Share of Te replaced by I and the lattice parameter c of PdTeSe (P3m1)

Target: a lattice parameter c of 4.9021 Å (within 0.0020 Å) for PdTeSe (P3m1). The share of Te replaced by I is varied and each setting is calculated with PBEsol in VASP 6.6.1. The entries for this crystal cover 0, 11.11, 16.67 and 25 % and no other settings.

The first run, at 0 %, gives 4.8668 Å. Because the first run, at the end of the range, gave too low a value, all remaining candidates lie on one side. The next is 16.67 %, with a result of 4.8891 Å. Drawing a straight line through the last two runs puts the target near 26.4 %. The closest available setting is 25 %, which gives 4.9035 Å. This satisfies the tolerance. No more settings are tried.

In the following table, the runs are listed in the order in which they were carried out.

| share replaced (%) | c (Å) |
|---|---|
| 0 | 4.8668 |
| 16.67 | 4.8891 |
| 25 | 4.9035 |